Among 13 crystals of space group R3m that contain tellurium, the one with a minimum direct gap of 0.329 eV is to be found, to within 0.070 eV. The candidates are calculated one at a time in SIESTA with vdW-DF-cx.

The formation energy of each candidate is known from earlier calculations and is listed in the following table.

```json
[
  {"candidate": "CaZnTeSe", "formation energy (eV/atom)": -1.016},
  {"candidate": "Mg2Cd3Te4Se", "formation energy (eV/atom)": -0.546},
  {"candidate": "GeSb2Te3Se", "formation energy (eV/atom)": -0.152},
  {"candidate": "MgBe3Te2S2", "formation energy (eV/atom)": -0.734},
  {"candidate": "ZnBe3Te2S2", "formation energy (eV/atom)": -0.584},
  {"candidate": "Be3CdTe2S2", "formation energy (eV/atom)": -0.518},
  {"candidate": "Bi3SbTe6", "formation energy (eV/atom)": -0.215},
  {"candidate": "InTe", "formation energy (eV/atom)": -0.298},
  {"candidate": "Be3HgTe2S2", "formation energy (eV/atom)": -0.423},
  {"candidate": "Mg2Zn3Te4Se", "formation energy (eV/atom)": -0.543},
  {"candidate": "Ge2BiSbTe5", "formation energy (eV/atom)": -0.139},
  {"candidate": "SnBiSbTe4", "formation energy (eV/atom)": -0.232},
  {"candidate": "MgZnTeSe", "formation energy (eV/atom)": -0.778}
]
```

For crystals of space group R3m that contain tellurium, the formation energy and the minimum direct gap have mostly moved in opposite directions in earlier results: a higher formation energy went with a smaller minimum direct gap. The next candidate is chosen on this basis.

1. First, CaZnTeSe is calculated, and a value of 1.797 eV is found.
2. This result is too high, so a crystal with a higher formation energy is chosen next: Be3CdTe2S2, whose formation energy is -0.518 eV/atom. It gives 1.618 eV.
3. The result lies above the target. For this reason Ge2BiSbTe5 is taken next, as its formation energy is higher (-0.139 eV/atom). A value of 0.316 eV is obtained.

The target, 0.329 eV, is met within the tolerance, so the search ends with this crystal after three runs.